Setting the lattice parameter c of Sr2ZrTiO6 (I4/m) through the choice of pressure

We look for the pressure that brings the lattice parameter c of Sr2ZrTiO6 (I4/m) to 8.008 Å, to within 0.003 Å, with PBEsol calculations run in Quantum ESPRESSO. Calculations are limited to the settings 0, 1.5, 3 and 6 GPa.

The first run, at 1.5 GPa, gives 8.054 Å. The current result is too high. Because pressure usually shortens the lattice parameters, the step goes to 6 GPa. It gives 8.008 Å. The result is close enough to 8.008 Å, and the search ends here.